It was to be found at which thickness of a hydrogen-capped film with (0001) faces the electron affinity of Sn (P6_3/mmc) comes to 4.509 eV, within 0.020 eV. For this, calculations were run with r2SCAN in VASP 6.6.1. The settings at which runs are possible are limited to 3.8, 7.5, 15.1 and 22.6 Å.

First, a run at 15.1 Å was made, giving 4.424 eV. Too low a value was obtained, and one run does not show which way to go. A second run at 3.8 Å gave 4.144 eV. Going in the other direction, a run at 22.6 Å was made, giving 4.512 eV. The target of 4.509 eV is met within the tolerance, so no further runs were needed.